# Screening crystals that contain samarium for a target volume per atom

Among 13 crystals that contain samarium, one with a volume per atom of 17.22 Å³ (tolerance 0.40 Å³) is sought. The volume per atom is calculated candidate by candidate using PBE in VASP 6.6.1. For each candidate, the mean atomic mass is known in advance:

```
candidate           mean atomic mass (u)
Sm2Fe4NiB4 (C2/m)                   56.9
SmYCo10 (Pmmm)                      69.0
SmLuIn2 (Heusler)                  138.7
SmMn2C2 (Fddd)                      56.9
SmMn6Sn6 (P6/mmm)                   91.7
Sm5Al4Co2 (Pbam)                    88.9
SmFe2Co2B (Cmm2)                    65.1
CaSmCo3As2 (Pmma)                   73.9
Sm2Co6NiSi4 (R-3m)                  63.5
SmFe9Hg4 (I4/mcm)                  104.0
SmNi2B2 (C2/c)                      57.9
SmCo9Si4 (I4/mcm)                   56.6
Sm2Mn2CoSi5 (Ibam)                  61.0
```

In earlier results for crystals that contain samarium, those with a higher mean atomic mass have mostly had a larger volume per atom. This trend, which holds for crystals that contain samarium, is used to guide the choice.

Starting with SmCo9Si4, the result is 12.18 Å³. As the result is too low, the search moves to a higher mean atomic mass, choosing Sm5Al4Co2 (88.9 u). This gives 22.53 Å³. Drawing a straight line through the two latest results gives a mean atomic mass of about 72.3 u. CaSmCo3As2, with 73.9 u, is the nearest of those remaining and gives 17.49 Å³. With this result the crystal sought has been found, and the search ends.